Search for a target formation energy among crystals that contain tantalum

Using SevenNet-l3i5 in SevenNet, the formation energy is calculated for candidates from a set of 10 crystals that contain tantalum, one after another, until one reaches −2.761 eV/atom within 0.100 eV/atom. Values of the mean nearest-neighbour distance for the candidates are known from earlier calculations and are collected below.

```
candidate,mean nearest-neighbour distance (Å)
TiTaWMo (Cmm2),2.664
TaNb2In (P2/m),2.824
Ti6TaWC8 (P2/m),2.173
TaNbIr4Mo2Si4 (Pm),2.470
BaTaNO2 (P4/mmm),2.241
Li2HfTa (Pmm2),2.809
TiTa2V5C4 (P3m1),2.051
ScTaSiGe (Pmc2_1),2.579
Ti2TaNbO8 (Pm),1.973
LaCeTa2SeS (P4mm),2.831
```

The choice is guided by earlier results for crystals that contain tantalum, in which a larger mean nearest-neighbour distance was mostly accompanied by a higher formation energy. The first calculation is made for Ti6TaWC8 and yields −0.786 eV/atom. The value exceeds the target. The next choice is Ti2TaNbO8, which has a smaller mean nearest-neighbour distance of 1.973 Å, and the calculation gives −2.785 eV/atom. This crystal meets the target of −2.761 eV/atom within the tolerance, and the search ends after two runs.